### Screening crystals that contain phosphorus by mean nearest-neighbour distance

Which of 12 crystals that contain phosphorus has a mean nearest-neighbour distance of 2.30 Å, within 0.03 Å? We calculate the mean nearest-neighbour distance one candidate at a time with SevenNet-l3i5 in SevenNet. Below, we list the mean atomic mass of each candidate, available before the search.

```
candidate    structure  mean atomic mass (u)
Bi4PIO4           C2/m                 105.8
Al4SbAsP2          R3m                  45.8
Lu2TaPO8            Cm                  57.5
Nb2AsP            Imm2                  72.9
Al3Ga2InP6          Cm                  43.4
FeCoP             Pnma                  48.6
Sc2GaAs2P        P-6m2                  56.7
MgZnSi2P4         P2_1                  33.7
AlGaAsP     I2_12_12_1                  50.7
InP               R-3m                  72.9
InPS2            P-6m2                  52.5
B3AsPN            P3m1                  25.4
```

For crystals that contain phosphorus, earlier results show that the mean nearest-neighbour distance mostly rises with the mean atomic mass, with a higher mean atomic mass giving a larger mean nearest-neighbour distance. This steers the search.

We start with Al4SbAsP2, which gives 2.44 Å. To bring the value down, we take MgZnSi2P4, a crystal with a lower mean atomic mass of 33.7 u. The result is 2.31 Å. The search ends with MgZnSi2P4, which gives 2.31 Å and meets the target.